Among 12 crystals that contain gallium, we seek a maximum zone-centre phonon frequency without LO shift of 571.74 cm⁻¹, allowing a deviation of 20.00 cm⁻¹. Calculations with MACE-MPA-0+D3(BJ) in MACE 0.3.16 proceed one candidate at a time.

For each candidate, the mean nearest-neighbour distance is already known from previous calculations. The table collects these values.

<table>
<tr><th>candidate</th><th>structure</th><th>mean nearest-neighbour distance (Å)</th></tr>
<tr><td>MgGaInO4</td><td>Imma</td><td>2.026</td></tr>
<tr><td>Ga3BP4</td><td>R3m</td><td>2.209</td></tr>
<tr><td>YSc3GaN5</td><td>R3m</td><td>2.233</td></tr>
<tr><td>LuGa3O6</td><td>R3</td><td>1.964</td></tr>
<tr><td>ScGa2N3</td><td>Imm2</td><td>1.972</td></tr>
<tr><td>ScGaO3</td><td>I4/mcm</td><td>1.972</td></tr>
<tr><td>ScGa5N6</td><td>R3</td><td>1.952</td></tr>
<tr><td>Ce2AlGaO6</td><td>R-3</td><td>2.008</td></tr>
<tr><td>Ga2TeS</td><td>P-6m2</td><td>2.467</td></tr>
<tr><td>GaInTe2</td><td>R3m</td><td>2.673</td></tr>
<tr><td>Al2GaInSe6</td><td>R3</td><td>2.532</td></tr>
<tr><td>Ga5SbAs2P2</td><td>R3m</td><td>2.413</td></tr>
</table>

The choice of the next candidate follows a trend seen in earlier results for crystals that contain gallium: a larger mean nearest-neighbour distance mostly comes with a lower maximum zone-centre phonon frequency without LO shift.

The first candidate is MgGaInO4, and its maximum zone-centre phonon frequency without LO shift comes out as 627.95 cm⁻¹. Too high a value calls for a larger mean nearest-neighbour distance. With 2.209 Å, Ga3BP4 fits, and its calculation yields 572.34 cm⁻¹. The crystal therefore satisfies the condition, and the search stops here.